## Which biaxial strain in the (10-10) plane gives the target in-plane stress in CoNiC2O6 (R-3)

At which biaxial strain in the (10-10) plane does the in-plane stress of CoNiC2O6 (R-3) reach 1.9 GPa, to within 0.4 GPa? Calculations with PET-OMat-S in UPET answer this. Runs are possible only at -1.6, -0.8, +0.8 and +1.6 %.

First run at −0.8 %: the result is −1.9 GPa.

+0.8 % is tried next because the value so far is too low and more stretching needs more tensile stress. The result is 1.8 GPa. That meets the target of 1.9 GPa within the tolerance, so no further runs are needed.